### Biaxial strain in the (0001) plane that gives Al3Ga3SbAs5 (P3m1) the wanted in-plane stress

The workflow varies the biaxial strain in the (0001) plane for Al3Ga3SbAs5 (P3m1). It stops when the calculated in-plane stress is within 0.3 GPa of 2.8 GPa. All runs use PBEsol in GPAW 26.7.0. The available settings are limited to -2, -1, +1 and +2 %.

Run one uses -1 %. It yields -1.5 GPa. The current value is too low. It is known that more stretching needs more tensile stress. The search therefore moves to +2 %, which gives 2.8 GPa. The result matches the target of 2.8 GPa within the tolerance. No further runs are needed.